We search 14 crystals of space group P-31m for one with a transverse speed of sound of 2.15 km/s to within 0.07 km/s, running PET-OMat-S calculations in UPET one candidate at a time. Earlier work has given us the volume per atom for all candidates, shown in the following table.

| candidate | volume per atom (Å³) |
|---|---|
| Ti2N | 12.30 |
| Ni2Cu7 | 11.50 |
| FeCo8Ni3 | 10.89 |
| Pd2Ir7 | 14.65 |
| La2MoO6 | 14.88 |
| Pd2Pt7 | 15.52 |
| CaCo2O6 | 11.52 |
| CdBi2O6 | 14.94 |
| NiAs2O6 | 10.22 |
| SrAs2O6 | 12.98 |
| CaIr2O6 | 13.32 |
| Zr10CuAuSn6 | 21.65 |
| SrPt2O6 | 14.61 |
| Zr10Ge7 | 19.67 |

In earlier results for crystals of space group P-31m, volume per atom and transverse speed of sound mostly move in opposite directions: a larger volume per atom tends to mean a lower transverse speed of sound.

Our first calculation is for CaIr2O6, and it gives a transverse speed of sound of 2.42 km/s.

We need to come down, so we try a larger volume per atom: SrPt2O6 at 14.61 Å³, which gives 2.17 km/s.

This is close enough, so the search ends with this crystal after two runs.